At which strain along [110] under uniaxial stress does the uniaxial stress of CuI (P4/nmm) reach -0.239 GPa, within 0.020 GPa? This is answered here by calculations with LDA in SIESTA 5.4.2. For reference, the available settings are -2, -1, +1 and +2 %, and no others.

Starting at -1 %, the calculation gives -0.027 GPa.

So far the result is too high, and more stretching needs more tensile stress. The search therefore continues with -2 %, and the value becomes -0.251 GPa.

With this, the target of -0.239 GPa is reached within the tolerance, and no further runs are needed.

An interpolation between the runs places an exact value of -0.239 GPa at roughly -1.95 %.